**Selecting one of the films that contain arsenic by its ionisation energy**

I want to find which of the 14 films that contain arsenic reaches an ionisation energy of 5.48 eV, within 0.03 eV. To answer this I calculate one candidate at a time with PBEsol in VASP 6.6.1.

For each candidate, the band gap is known from earlier calculations:

```
candidate            crystal structure                     film  band gap (eV)
GaInAsN(11-20)                    P3m1                    7.2 Å          0.294
Al6AsP4N(100)                        –    8 Å, N at the surface          1.263
Ga3As2P(100)                     I-4m2                    7.9 Å          0.935
Al3As2P(100)                     I-4m2                    7.9 Å          1.076
Al2SbAs(11-20)                    P3m1                    8.4 Å          1.274
Al5Sb3As2(11-20)                     –  11 Å, As at the surface          1.210
Al3InSb3As(11-20)                  R3m                   17.3 Å          0.445
AlGa2As2P(11-20)                  P3m1                    4.0 Å          1.712
Al2GaAsP2(010)                    Imm2                    3.9 Å          1.850
Zn6As3BrCl2(10-10)                P31m                   18.5 Å          0.207
Sr3As4(010)                       Fdd2                   13.3 Å          0.631
In3As2N(11-20)                    P3m1                    8.1 Å          0.558
Al3Ga2Sb2As3(11-20)                R3m                    4.2 Å          1.496
Ga5InAs6(10-10)                   P31m                   18.2 Å          0.771
```

I picked the candidate using earlier results for films that contain arsenic, where the ionisation energy is mostly higher when the band gap is larger. Starting with Al3Ga2Sb2As3(11-20), I obtain an ionisation energy of 5.29 eV. Since the result is below the target, I picked a crystal with a larger band gap: AlGa2As2P(11-20), at 1.712 eV. It gives 5.48 eV. That is within tolerance of the target, so this is the crystal the search was for.